Question: at which number of layers does MgH2O2 (P-3m1) reach a minimum direct gap of 4.144 eV, to within 0.008 eV? The answer comes from PBE+D3 calculations run in SIESTA 5.4.2. Keep in mind that results exist only at 1, 2, 3 and 5 layers.

We start at 1 layer, which gives 4.041 eV. At the end of the range, the first run gave a value that is too low. That leaves settings on one side only. Next is 2 layers, which gives 4.145 eV. It is within the tolerance, so the search is done after two runs.